The aim is to find which of 10 crystals with the Heusler structure has a maximum atomic spin moment of 3.637 μB, within 0.060 μB, calculating one candidate at a time with LDA in Quantum ESPRESSO 7.5. As input, the calculations used structures previously relaxed with PBEsol.

Each candidate's density of states near the Fermi level, taken from earlier calculations, appears in the following table.

| candidate | DOS within 0.2 eV of the Fermi level (states/eV per atom) |
|---|---|
| MnAlCd2 | 0.68 |
| MnPd2Sb | 0.45 |
| MnPd2Ge | 0.53 |
| MnAlPt2 | 0.53 |
| GaFe2Au | 0.97 |
| FeNi2Sb | 1.23 |
| MnNi2Sb | 0.55 |
| MnCoSn2 | 1.57 |
| MnPt2Sb | 0.60 |
| VMn2Si | 0.83 |

For crystals with the Heusler structure, earlier results indicate that maximum atomic spin moment mostly falls where density of states near the Fermi level is higher. The search uses this to pick candidates.

Starting with MnNi2Sb, the calculation gives 3.360 μB.

Since the result is too low, MnPd2Sb is chosen next for its lower density of states near the Fermi level of 0.45 states/eV per atom, and it gives 3.855 μB.

Since the result is too high, MnPd2Ge is chosen next for its higher density of states near the Fermi level of 0.53 states/eV per atom, and it gives 3.672 μB.

With this result the crystal that was looked for has been found.